Here the search runs over 14 films that contain tantalum, seeking a density of states near the Fermi level of 0.434 states/eV per atom within 0.030 states/eV per atom. We compute one candidate at a time, with PBEsol in GPAW 26.7.0. We already have the mean nearest-neighbour distance for each candidate from previous calculations:

| candidate | crystal structure | film | mean nearest-neighbour distance (Å) |
|---|---|---|---|
| TaNbAsP(100) | Imm2 | 5.0 Å | 2.4754 |
| HfTa2C3(10-10) | P-3m1 | 11.0 Å | 2.1133 |
| Ta2NbV2C5(001) | Immm | 7.7 Å | 2.1188 |
| TaMn2Al(110) | Heusler | 4.2 Å | 2.4433 |
| TaInPd6(100) | – | 8 Å, Ta at the surface | 2.6521 |
| TaCu2Sn(10-10) | – | 7 Å, Ta at the surface | 2.4885 |
| TaGe2(001) | Fddd | 11.1 Å | 2.5945 |
| Ta2Nb3WC6(100) | C2/m | 4.7 Å | 2.1497 |
| TaAl2Pt(010) | Pmc2_1 | 17.0 Å | 2.6731 |
| TaRu3(111) | Cu3Au type | 8.9 Å | 2.6224 |
| Ta2NbC3(100) | C2/m | 13.3 Å | 2.1614 |
| TaNbC2(110) | – | 11 Å, Nb at the surface | 2.1667 |
| Ta2GaC(10-10) | P6_3/mmc | 13.4 Å | 2.2986 |
| Ta2VC3(001) | Immm | 9.2 Å | 2.1148 |

For films that contain tantalum, previous results suggest that the density of states near the Fermi level is mostly higher where the mean nearest-neighbour distance is larger. The choice is guided by this.

We start with TaRu3(111), whose density of states near the Fermi level comes out as 1.036 states/eV per atom. That is too high, so next we take a crystal with a smaller mean nearest-neighbour distance: HfTa2C3(10-10), whose mean nearest-neighbour distance is 2.1133 Å. It gives 0.286 states/eV per atom. The linear estimate from the last two results places the target near a mean nearest-neighbour distance of 2.2138 Å. The closest remaining candidate is TaNbC2(110), at 2.1667 Å, which yields 0.352 states/eV per atom. A linear estimate based on the last two results suggests a mean nearest-neighbour distance of about 2.2330 Å. We therefore calculate Ta2GaC(10-10), whose mean nearest-neighbour distance of 2.2986 Å is the nearest remaining, and find 0.433 states/eV per atom. So this crystal is the answer, matching 0.434 states/eV per atom closely enough.